Calculations with LDA in CP2K 2026.2 are used to find the pressure at which the change in volume per atom of ZrSnS4 (P2/m) comes to -2.30 %, within 0.10 %. The available runs cover 0.5, 1, 1.5 and 2 GPa and nothing in between.

The first run, at 0.5 GPa, gives -1.21 %. The search began at one boundary of the settings, where the value proved too high. Moving to the only side left, it tries 1.5 GPa and finds -3.26 %.

A linear estimate based on the last two runs lands at about 1.03 GPa, so the next run uses 1 GPa, the nearest available setting. It gives -2.29 %. This lies close enough to the target to end the search.